## Choosing the pressure that gives Ga2GeBi2Te7 (P3m1) a wanted lattice parameter a

At which pressure does the lattice parameter a of Ga2GeBi2Te7 (P3m1) come to 4.172 Å, within 0.008 Å? This is answered with calculations in VASP 6.6.1, using r2SCAN+rVV10. Runs can be carried out at 0, 1.5, 3 and 6 GPa and at no other settings.

We begin with a run at 0 GPa. This gives 4.188 Å. The last value was too high. It is known that pressure usually shortens the lattice parameters. We therefore try 1.5 GPa. With this setting the result is 4.150 Å. The search ends without a match. The target 4.172 Å falls between the results of the neighbouring settings 0 GPa and 1.5 GPa. Neither lies within the tolerance. The best of the two is 0 GPa, at 4.188 Å. Interpolating linearly, the target would be reached near 0.6 GPa.